Goal: a density of 7.895 g/cm³ for AgBiNCl (R3m), within 0.010 g/cm³, set by pressure. All runs are rev-vdW-DF2 calculations in VASP. Runs are possible only at 0, 0.5, 1, 1.5 and 2 GPa.

The search begins at 0.5 GPa, with a result of 7.843 g/cm³.

The current value is too low, and pressure raises the density. The search therefore moves to 1 GPa. The result there is 7.897 g/cm³.

This is close enough to 7.895 g/cm³. The search is complete.